I searched for the biaxial strain in its plane at which the minimum direct gap of BiIO (single layer) comes to 1.806 eV, with a tolerance of 0.010 eV, running PBEsol in GPAW. Runs are only possible at 0, +0.75, +1.5 and +2.25 %, so I'll stick to those.

My first run was at +2.25 %, which gives 1.725 eV.

A run at one limit of the range gave a value that is too low. The search can only move inward from there. Next comes +1.5 %, with a result of 1.804 eV. Since this is within the tolerance, I ended the search here.